# A search over strain along [0001] under uniaxial stress for a target static permittivity of Sc2GaInO6 (P-3m1)

The question here is which strain along [0001] under uniaxial stress gives Sc2GaInO6 (P-3m1) a static permittivity of 27.78, within 0.30. We calculate the static permittivity with PBE, using VASP. The calculations are possible at -1.5, -0.75, 0, +0.75 and +1.5 % and at no other setting.

The first run, at 0 %, gives 30.30. The value lies above the target. Since a single run does not tell us the direction, we try −0.75 % next and obtain 28.81. Drawing a straight line through the last two results, we place the target at about −1.27 %. At −1.5 %, the nearest setting we can use, the result is 27.62. At −1.5 % we obtain 27.62, which matches the target of 27.78 within the tolerance, after three runs in total.